We look for a band gap of 1.9 eV, to within 0.1 eV, among 10 crystals that contain arsenic, calculating the candidates one by one with HSE06 in the unnamed plane-wave code. Before these calculations, the structures were relaxed with a different method, r2SCAN.

The table below lists the known mean atomic mass of each candidate.

| candidate | mean atomic mass (u) |
|---|---|
| AlGaSbAs (P3m1) | 73 |
| Sc4InBAs6 (P3m1) | 63 |
| Ga2AsP (P3m1) | 61 |
| InBAs2 (R3m) | 69 |
| GaAs (Pa-3) | 72 |
| AlBAs2 (R3m) | 47 |
| Ga7Sb2As2P3 (R3m) | 70 |
| GaIn6As7 (R3m) | 92 |
| Ga3AlAs4 (Amm2) | 67 |
| TaWMoAs3 (R3) | 114 |

Among crystals that contain arsenic, a higher mean atomic mass has mostly gone together with a smaller band gap in earlier results. This helps us decide which candidate to try. For the first candidate, AlGaSbAs, the calculation gives 0.4 eV. Too low, so we move to a lower mean atomic mass and try Ga2AsP (61 u). Its result is 1.9 eV. So this is the crystal in question, and no further candidates need to be checked.